Among 11 crystals that contain selenium, the aim was to find one with a density of 5.56 g/cm³ within 0.10 g/cm³. The density was calculated for one candidate at a time with PBE+D3(BJ) in GPAW. The mean atomic mass was already known for every candidate and is listed below.

| candidate | structure | mean atomic mass (u) |
|---|---|---|
| Zr2TeSe3 | P-3m1 | 91.16 |
| Bi2SeS2 | P2/m | 112.21 |
| NbWMo2Se8 | P-6m2 | 91.70 |
| ZnSe | NiAs type | 72.18 |
| Mo4TeSeS6 | P3m1 | 65.23 |
| ReSn3Se2S6 | P3m1 | 74.39 |
| TiSn2SeS5 | P3m1 | 58.28 |
| Sn4Se3S5 | Pm | 72.67 |
| PtMoTe2Se2 | P3m1 | 117.36 |
| In3Sb3Te8Se | Cm | 120.63 |
| Hf3PtSe5S3 | P3m1 | 101.80 |

The choice was guided by earlier results for crystals that contain selenium, in which a higher mean atomic mass mostly went with a higher density.

The initial candidate, Zr2TeSe3, gave a density of 6.04 g/cm³. As the last result was too high, the search moved to a lower mean atomic mass and took ReSn3Se2S6 (74.39 u), giving 5.81 g/cm³. Since the value exceeded the target, the next candidate had a lower mean atomic mass. This was Sn4Se3S5 (72.67 u), which gave 5.09 g/cm³. No further candidate was calculated. Taken together, the results and the search rule indicated mean atomic mass between 72.67 u and 74.39 u for the wanted crystal, yet no untried candidate had a value there. Of all the results, that of ReSn3Se2S6 came closest, with 5.81 g/cm³.